Matching a prescribed density within crystals that contain selenium

This section identifies which of 17 crystals that contain selenium has a density of 5.794 g/cm³, within 0.100 g/cm³. The density is calculated for one candidate at a time with PBE in VASP.

For each candidate, the mean atomic mass is available in advance:

| candidate | mean atomic mass (u) |
|---|---|
| GeSn5Se6 (P4/mmm) | 95.0 |
| Zn3SeS2 (I-4m2) | 56.5 |
| ZnBeSe (P3m1) | 51.1 |
| LaPSe4 (P4/mmm) | 81.0 |
| Cd2HgSe3 (P1) | 110.4 |
| Zn2Be3Se5 (I-4m2) | 55.3 |
| AsSe2 (CdI2 type) | 77.6 |
| PbSe (P6_3/mmc) | 143.1 |
| Mo2Se2S (P-6m2) | 76.4 |
| Nb2SnSe (P4/nmm) | 95.9 |
| Be3Se2S (I4/mmm) | 36.2 |
| Pb3TeSe2 (Imm2) | 151.2 |
| Zn5Se2S3 (P1) | 58.1 |
| LiBiSe2 (R-3m) | 93.5 |
| NbSnSe4 (Cmmm) | 87.9 |
| In2PtSe2 (Cmmm) | 116.5 |
| PtSeS4 (P-3m1) | 67.0 |

In earlier work on crystals that contain selenium, crystals with a higher mean atomic mass were mostly found to have a higher density. The search uses this tendency to select candidates.

The first candidate is Pb3TeSe2, with a density of 7.747 g/cm³. Since the result is too high, Nb2SnSe is chosen next for its lower mean atomic mass (95.9 u). Its calculation yields 7.858 g/cm³. Contrary to the guide, the result for Nb2SnSe lies further from the target. The mean atomic mass alone does not decide the outcome, so the search proceeds. As the result exceeds the target, the next candidate has a lower mean atomic mass. This is ZnBeSe, at 51.1 u, which gives 4.856 g/cm³. A straight line through the last two results places the target at a mean atomic mass of about 65.1 u. Of the remaining candidates, PtSeS4 comes closest (67.0 u) and gives 4.959 g/cm³. This is too low, so a crystal with a higher mean atomic mass is taken next: NbSnSe4, whose mean atomic mass is 87.9 u. It gives 5.385 g/cm³. Since the result is too low, GeSn5Se6 is chosen next for its higher mean atomic mass (95.0 u). Its calculation yields 5.834 g/cm³. This crystal is therefore the one sought, and the search ends.